### Searching among crystals that contain titanium for a wanted bulk modulus

Here we search 14 crystals that contain titanium for one with a bulk modulus of 41.8 GPa, with a tolerance of 7.0 GPa. Each step is a PET-OMAD-S calculation in UPET for a single candidate.

The following table collects the formation energy of each candidate from earlier calculations.

```
candidate   structure  formation energy (eV/atom)
TiAlWC         P6_3mc                      -0.514
Ti2Ge2SeS        P4mm                      -0.919
TiCdBi2           R3m                       0.219
Ti2Mo2CN3         R3m                      -1.005
ZrTi2NbSi8       Amm2                      -0.657
HfTi2N3        I4/mmm                      -1.936
Ti3WSi8          Amm2                      -0.529
HfTiC2       I4_1/amd                      -0.917
TiZnCu2S4       I-42m                      -0.769
TiTa2NbSi4       Pmm2                      -0.438
ZrHf2Ti2N5       C2/m                      -1.925
Ti2Nb4C3        P-3m1                      -0.606
ZrTiN            Cmmm                      -1.449
Ti3Al3C5     P6_3/mmc                      -0.515
```

A useful pattern from earlier results: among crystals that contain titanium, a higher formation energy mostly comes with a lower bulk modulus. We will use this as a guide.

To begin, we take Ti3WSi8, which gives 146.4 GPa. To bring the value down toward the target, we try TiTa2NbSi4, with a higher formation energy of -0.438 eV/atom. The result is 166.2 GPa. For TiTa2NbSi4 the value went the wrong way, which the rule of thumb did not predict. This shows the formation energy is only part of the story, and the search continues. We are above the target, so we go to TiCdBi2, whose formation energy of 0.219 eV/atom is higher. This gives 44.2 GPa. This crystal matches the target closely enough, and the search is complete.